# Finding a crystal with a chosen Fermi velocity among crystals of space group Cmmm

PBEsol calculations in FLEUR, one candidate at a time, are used to find which of 9 crystals of space group Cmmm has a Fermi velocity of 4.409 ×10⁵ m/s to within 0.300 ×10⁵ m/s. Geometry relaxation was done separately, with LDA.

Each candidate's mean atomic mass is known in advance, as follows:

| candidate | mean atomic mass (u) |
|---|---|
| In2AgAu | 133.62 |
| CoNi2Cu | 59.97 |
| TaRe | 183.58 |
| NbW | 138.37 |
| Ni2CuRu | 70.50 |
| Ni2CuRh | 70.96 |
| AgAuSb2 | 137.09 |
| TiTaSi2 | 71.25 |
| MnNi2Cu | 58.97 |

The choice of candidates follows a trend seen earlier for crystals of space group Cmmm. Those with a higher mean atomic mass mostly have a higher Fermi velocity. NbW is calculated first and gives 7.987 ×10⁵ m/s. To bring the value down, TiTaSi2 is chosen for its lower mean atomic mass (71.25 u). Result: 4.604 ×10⁵ m/s. This crystal matches the target within the tolerance, which ends the search after two runs.